For TaNb5N6 (Pmm2), the task is to find the strain along [100] under uniaxial stress at which the transverse strain comes to 0.41 %, give or take 0.05 %. The runs were done with PBE in GPAW 26.7.0. Since the calculations can only be done at -2, -1, +1 and +2 %, the question really comes down to which of these settings gets closest.

At -1 %, the starting point, the result is 0.20 %.

The current result is too low, and a crystal that is stretched in one direction usually shrinks across it. Putting those two together, the next setting to try was -2 %. It gave 0.43 %.

This is close enough to the target of 0.41 %, and the search ends after two runs.